This section locates the thickness of a film with (11-20) faces at which the calculated electron affinity of MgZn2HgS4 (P3m1) equals 4.130 eV, within 0.020 eV. All runs use PBEsol in VASP 6.6.1. No setting other than 3.9, 5.9, 7.8 and 9.8 Å can be sampled.

The search begins at 3.9 Å, with a result of 3.737 eV.

The first run used a setting at one end of the available range and gave a value below the target, so only settings on one side remain. The next run, at 7.8 Å, gives 4.120 eV.

The search is complete after two runs, since this value matches the target within the tolerance.